We look for the biaxial strain in the (001) plane that brings the mean nearest-neighbour distance of Nb4VC2N3 (Cm) to 2.0944 Å, allowing a deviation of 0.0010 Å. The runs are PBEsol calculations carried out in VASP. Calculations are available only at -3, -2, -1 and 0 %, so the answer has to be chosen from among these settings.

We begin at -1 % and obtain 2.1181 Å. The result up to now is too high. It is known that stretching a crystal usually moves its atoms apart, so the setting should be changed in that sense, and we therefore try -2 %, obtaining 2.1067 Å.

Taking the last two runs as points on a straight line puts the target at roughly -3.1 %. Running at -3 %, as near to that as the settings allow, gives 2.0948 Å. The result agrees with 2.0944 Å to within the tolerance, and no further runs are needed.